Setting the strain normal to the plane of TaNb4N5 (P-6m2) by adjusting the biaxial strain in the (11-20) plane

The strain normal to the plane of TaNb4N5 (P-6m2) depends on the biaxial strain in the (11-20) plane, and the task is to find the setting at which it equals -0.72 % within 0.10 %. All calculations use PBEsol in VASP. It should be kept in mind that the runs are restricted to the settings -2.4, -1.2, +1.2 and +2.4 %.

Starting at -2.4 %, the calculation returns 1.63 %.

So far the value is too high. Since a crystal that is stretched in a plane usually gets thinner across it, the next setting should lie on the side that corrects this, and +1.2 % was chosen. It gave -0.67 %.

This is within the tolerance, and the search ends here after two runs.